### Crystals of space group C2/c: finding a match for a target band gap

Here we have 9 crystals of space group C2/c, and we want the one whose band gap is 3.2 eV, within 0.2 eV. We'll compute band gap candidate by candidate with r2SCAN in the unnamed code. Here's the mean atomic mass of each candidate, which we already know:

```
candidate,mean atomic mass (u)
BaC2,53.78
CaFeSi2O6,24.81
HfI4,137.22
SiO2,20.03
Nb2O5,37.97
SrC2,37.21
V2O5,25.98
P3N5,20.37
CF4,17.60
```

Here's a helpful pattern: among crystals of space group C2/c, the mean atomic mass and the band gap tend to move in opposite directions. A higher mean atomic mass mostly means a smaller band gap.

1. Starting with CF4, the result is 10.4 eV.
2. Too high. Next is HfI4, whose mean atomic mass is higher at 137.22 u, and it gives 2.5 eV.
3. Since the result is below the target, we pick BaC2 with its lower mean atomic mass of 53.78 u. That gives 2.3 eV.
4. So BaC2 took us further from the target, even though mean atomic mass said otherwise. Mean atomic mass is only a rough guide, and the search continues. Since the result is below the target, we pick Nb2O5 with its lower mean atomic mass of 37.97 u. That gives 3.1 eV.

This crystal fits, and the search ends after four runs.